Which of the crystals of space group R-3m has the wanted maximum zone-centre phonon frequency without LO shift?

The search covers 10 crystals of space group R-3m, looking for a maximum zone-centre phonon frequency without LO shift of 646 cm⁻¹ within 20 cm⁻¹. I calculated the maximum zone-centre phonon frequency without LO shift for one candidate at a time, with PET-OMat-S+D3(BJ) in UPET. Previous calculations provide the volume per atom of all candidates, as follows:

| candidate | volume per atom (Å³) |
|---|---|
| ZrGe5N8 | 10.7 |
| MgPbN2 | 12.4 |
| MgSnN2 | 11.2 |
| MgZnSe2 | 19.3 |
| Sc3In2N5 | 11.8 |
| Sb2Te3 | 31.9 |
| Sb2Te2Se | 30.0 |
| AgBiO2 | 18.4 |
| MgGeN2 | 9.4 |
| GaAgO2 | 12.2 |

For crystals of space group R-3m, earlier results suggest a trend: the volume per atom and the maximum zone-centre phonon frequency without LO shift tend to move in opposite directions, so those with a larger volume per atom mostly have a lower maximum zone-centre phonon frequency without LO shift. This guides which one to pick.

The first candidate is MgPbN2, and its maximum zone-centre phonon frequency without LO shift comes out at 489 cm⁻¹. The value is too low. Going to a smaller volume per atom leads to MgGeN2 at 9.4 Å³, which gives 692 cm⁻¹. A linear estimate from the last two runs gives a volume per atom of roughly 10.1 Å³. The nearest crystal still available is ZrGe5N8 (10.7 Å³), with a result of 821 cm⁻¹. Against expectation, the result for ZrGe5N8 is further from the target. The volume per atom is evidently not the whole story, so the search continues. With the value above the target, we turned to GaAgO2, whose volume per atom is larger at 12.2 Å³, giving 638 cm⁻¹. This is close enough to the target of 646 cm⁻¹, so the search ends here, after four runs.